## Search over strain along [001] under uniaxial stress for a chosen minimum direct gap of AlIn3Cu4O8 (P2/m)

This search determined the strain along [001] under uniaxial stress at which the minimum direct gap of AlIn3Cu4O8 (P2/m) equalled 0.64 eV within 0.01 eV, using PBEsol in VASP. The runs were restricted to the following settings: -1, -0.5, 0, +0.5 and +1 %.

The first run, at 0 %, gave 0.58 eV. With the result too low and no direction yet known, the next run was placed at +1 %. It gave 0.53 eV. The straight line through the two most recent results crossed the target near -1.20 %. At -1 %, the nearest available setting, the result was 0.64 eV. The result lay within the tolerance around the target of 0.64 eV, so no further run was made.